Searching crystals of three elements for a wanted formation energy

The goal is a formation energy of -0.603 eV/atom, within 0.100 eV/atom. There are 10 crystals of three elements to choose from, and each is calculated with SevenNet-0 in SevenNet 0.13.0 only when needed.

Each candidate's mean atomic mass is given below. It does not need to be calculated:

| candidate | structure | mean atomic mass (u) |
|---|---|---|
| ScAlO3 | Imma | 24.0 |
| MgMn2Co | F-43m | 48.3 |
| Na5LiF6 | P-3m1 | 19.7 |
| Al4AsP3 | P-43m | 34.5 |
| Hf4CN2 | I4/mmm | 107.7 |
| ZrRuO4 | I4_1md | 42.7 |
| Ag3NO4 | P-43n | 50.2 |
| Na5Br4F | I4/mmm | 45.4 |
| NiAgIr2 | P4mm | 137.8 |
| AlFe2Si | Heusler | 41.7 |

Earlier results for crystals of three elements show that those with a higher mean atomic mass mostly have a higher formation energy, and this guides the choice.

Starting with Ag3NO4, the result is 0.005 eV/atom.

Too high. A lower mean atomic mass is needed, so Al4AsP3 (34.5 u) is next, giving -0.611 eV/atom.

The search among the candidates therefore ends with this crystal, whose result lies within the tolerance.